My goal was a volume per atom of 15.26 Å³ for Ni2PdPtGe4 (Pm), within 0.01 Å³, by adjusting the strain along [010] under uniaxial stress. I did the calculations in UPET 0.3.1 at the PET-OMat-S level. Of all the settings, only -3.6, -2.4, -1.2 and 0 % are open to me for runs.

I started at 0 % and got 15.34 Å³. The last result was too high, and since stretching a crystal usually gives it more volume, -2.4 % was the sensible next setting. That run gave 15.26 Å³. That does it: -2.4 %, with a value of 15.26 Å³, found in two runs.